# Finding the biaxial strain in the (010) plane that gives Na6LiAgS4 (C2/m) a chosen band gap

For Na6LiAgS4 (C2/m), we search for the biaxial strain in the (010) plane that gives a band gap of 2.532 eV within 0.002 eV. The calculations use PBE in SIESTA. The calculations start from crystal structures relaxed with PBEsol. Only the settings -2, -1, 0, +1 and +2 % are open to calculation.

At 0 %, the first run yields 2.525 eV. Since the result is too low and one run does not fix the direction, a second run follows at +2 %. It gives 2.460 eV. The result moves away from the target. A run on the other side, at -1 %, gives 2.537 eV. The search ends without a match. Between -1 % and 0 % the results pass 2.532 eV, but neither is close enough. The best of them is -1 %, which gives 2.537 eV. Interpolating linearly between the two results gives roughly -0.6 % for the target.